For AlInAs2 (R3m) I look for the biaxial strain in the (0001) plane that brings the phonon-limited hole mobility at 300 K in the strained plane to 333.0 cm²/(V s), give or take 7.0 cm²/(V s), using PBEsol in Quantum ESPRESSO 7.5. Mobilities combine HSE06 bands (VASP) with GGA electron–phonon couplings (Quantum ESPRESSO). My calculations are restricted to -1, 0, +1 and +2 %, so the answer has to come from those runs.

I start at 0 %, which gives 318.2 cm²/(V s). The value is below the target, but one point is not enough to know which way to go. At +2 % I get 139.4 cm²/(V s). The last step went the wrong way. At -1 %, on the opposite side, I get 336.4 cm²/(V s). That is within the tolerance, so I stop here after three runs. For exactly 333.0 cm²/(V s), interpolation between the runs gives a setting of about -0.81 %.

For reference, here are all the runs, in the order I ran them.

| strain (%) | phonon-limited hole mobility at 300 K in the strained plane (cm²/(V s)) |
|---|---|
| 0 | 318.2 |
| 2 | 139.4 |
| -1 | 336.4 |